Calculations in VASP 6.6.1 with PBEsol are used here. They should find the share of Pd replaced by Li at which Pd2Pt3 (R-3m) reaches a volume per atom of 14.81 Å³, within 0.05 Å³. The choice of settings is fixed. Calculations can be done at 0, 25, 50, 75 and 100 %, and at no other values.

The first run, at 25 %, gives 14.53 Å³.

This falls short of the target. A single point cannot show the way. At 75 %, the second run gives 14.10 Å³.

Wrong direction. We turn around and try 0 %, which gives 14.78 Å³.

The result matches 14.81 Å³ within the tolerance. We stop here.

For reference, every run is listed below in sequence.

| share replaced (%) | volume per atom (Å³) |
|---|---|
| 25 | 14.53 |
| 75 | 14.10 |
| 0 | 14.78 |